## Adjusting biaxial strain in the (010) plane to reach a set in-plane stress for WMoN2 (Imm2)

Objective: an in-plane stress of −9.527 GPa ± 0.900 GPa for WMoN2 (Imm2), reached by adjusting the biaxial strain in the (010) plane. Method: PET-OMAD-S, run in UPET 0.3.1. Only -1.6, -0.8, +0.8 and +1.6 % are available as settings for the runs.

The first run, at −0.8 %, gives −4.077 GPa. The result so far is too high, and more stretching needs more tensile stress. On that basis the search continues with −1.6 %, which returns −9.545 GPa.

This is within tolerance of the target, and the search ends. From the runs, the setting for exactly −9.527 GPa is estimated by interpolation at about −1.597 %.